This section looks for the biaxial strain in the (001) plane at which Ti2Al5W (Pmm2) has a density of 5.486 g/cm³. A deviation of 0.010 g/cm³ is allowed. The calculations use PBEsol in VASP 6.6.1. We were limited to runs at -2, -1, 0, +1 and +2 %.

At 0 %, the first run gives 5.592 g/cm³. So far the result is too high. Since stretching a crystal usually lowers its density, the next setting should be +1 %. The run with +1 % gives 5.539 g/cm³. Following a straight line through the last two points, the target lies near +2.0 %. The next run is therefore at +2 %. It gives 5.490 g/cm³. The target of 5.486 g/cm³ is met within the tolerance. The search took three runs.